The volume per atom of ZrTa6C7 (R-3m) and the strain along [0001] under uniaxial stress needed to hit the target

The question was what strain along [0001] under uniaxial stress brings the volume per atom of ZrTa6C7 (R-3m) to 11.19 Å³, give or take 0.01 Å³. I searched for the answer with PET-OMAD-S in UPET. Of all the settings, only -2, -1, 0, +1 and +2 % are open to me for runs.

I started at 0 % and got 11.15 Å³. The value so far was too low. Since stretching a crystal usually gives it more volume, I knew which side to go to, and the next run at +2 % gave 11.23 Å³. Following a straight line through the last two results, I expected the target near +1.0 %. So I tried +1 %, the nearest setting, and got 11.19 Å³. This meets the target of 11.19 Å³ within the tolerance, and I ended the search after three runs.